Out of 9 crystals of space group C2/m that contain carbon, which one has a density of 15.100 g/cm³, within 0.500 g/cm³? We calculate density one candidate at a time with LDA in GPAW.

We start from the mean atomic mass of each candidate, which is already known:

```
candidate  mean atomic mass (u)
CaC2                       21.4
Ca2MgC3N6                  18.7
HfNb2MoC4                  63.5
BaCO3                      39.5
CaMg2C3N6                  17.4
Ta3WC4                     96.8
Nb6C5                      56.1
W6C5                      105.7
Si5C                       25.4
```

For crystals of space group C2/m that contain carbon, a higher mean atomic mass has mostly gone with a higher density in earlier results, so that's a useful guide here.

We start with Si5C, and its density comes out at 2.638 g/cm³. Too low. Next is Ta3WC4, whose mean atomic mass is higher at 96.8 u, and it gives 15.268 g/cm³. That matches the target of 15.100 g/cm³ within the tolerance, so this crystal is the one we wanted.